### Screening crystals that contain arsenic by effective electron mass

Which of 14 crystals that contain arsenic has an effective electron mass of 0.401 mₑ, within 0.040 mₑ? We answer this by calculating the effective electron mass with r2SCAN in GPAW 26.7.0, one candidate after the other. Earlier calculations give the band gap of each candidate, listed in the table below.

```
candidate    structure  band gap (eV)
AlGa4As5            Cm           1.26
CrAsO4            Cmcm           1.49
Al4As3P          P-43m           1.71
Al4SbAs3          Pmm2           1.21
Mg2SiGeAs4         I-4           1.45
Al4As3P          I-42m           1.73
CsCa4AsO3        P-6m2           1.84
KAs4IO6         P6/mmm           2.99
Rb2Al2As2O7       Imm2           3.98
Ga5InAs3P3        P3m1           1.16
Ga6SbAs5          P31m           0.61
Ba3AsPO8           R3m           5.25
KHf2AsO6          Amm2           3.80
K2SnBiAsS6          P3           1.46
```

The search is guided by a trend seen in earlier results for crystals that contain arsenic. Those with a larger band gap mostly also have a larger effective electron mass.

Our first calculation, for Al4SbAs3, gives an effective electron mass of 0.255 mₑ. Since the value is too low, we pick Al4As3P (I-42m), whose band gap is larger at 1.73 eV. The calculation gives 0.310 mₑ. The linear estimate from the last two results is a band gap of about 2.59 eV. We take KAs4IO6, the nearest candidate left with 2.99 eV, and obtain 0.374 mₑ. That settles it after three runs: this crystal is the one we were looking for.